# Which of the crystals of three elements meets a target band gap

One at a time, 14 crystals of three elements are calculated with HSE06+D4 in the unnamed plane-wave code until one reaches a band gap of 0.59 eV, within 0.10 eV. Before these calculations, all structures had been relaxed with PBEsol. The mean atomic mass is already known for every candidate:

```
candidate	structure	mean atomic mass (u)
ZnGa2S4	I-42m	47.6
NaCuO	I4/mmm	34.2
Cd2BrCl3	P-6m2	68.5
GaInO3	Cm	46.5
LiCuO	I4/mmm	28.8
Al2SiO5	P-1	20.3
Ga3As2P	Imm2	65.0
CaZn3O4	R3m	37.5
MgSiN2	Pna2_1	20.1
HgCdTe2	P3m1	142.1
GaAlP2	P3m1	39.7
Mg2BrCl3	P-6m2	39.1
Al3As2P	Imm2	43.6
InAlN2	R3m	42.5
```

In earlier results for crystals of three elements, those with a higher mean atomic mass mostly have a smaller band gap. The choice of candidate follows this trend.

1. The first run, on ZnGa2S4, yields 3.16 eV.
2. This is too high, so the next candidate has a higher mean atomic mass: Cd2BrCl3, at 68.5 u. It gives 2.40 eV.
3. Above the target. Next is HgCdTe2, whose mean atomic mass is higher at 142.1 u, giving 0.66 eV.

After three runs, HgCdTe2 gives 0.66 eV, meeting the target.